Search among crystals of the CsCl type for a given bulk modulus

Target: a bulk modulus of 155.1 GPa, within 5.0 GPa, among 10 crystals of the CsCl type. Calculations run one candidate at a time, with LDA in CP2K. Each candidate and its mean nearest-neighbour distance, computed earlier:

```
candidate	mean nearest-neighbour distance (Å)
CdAg	2.8441
LaZn	3.1809
InNi	2.6624
GaCo	2.4408
InMo	2.8157
CoGe	2.4710
LaTe	3.3541
ZnAg	2.6770
YZn	3.0086
ScCd	2.9823
```

Among crystals of the CsCl type, a larger mean nearest-neighbour distance has mostly gone with a lower bulk modulus in earlier results, so that guides which candidate to try.

The search begins with LaZn, whose bulk modulus is 56.5 GPa. That is below the target, so the next candidate should have a smaller mean nearest-neighbour distance: InNi, whose mean nearest-neighbour distance is 2.6624 Å. It gives 155.5 GPa. This is the crystal sought, and the search ends.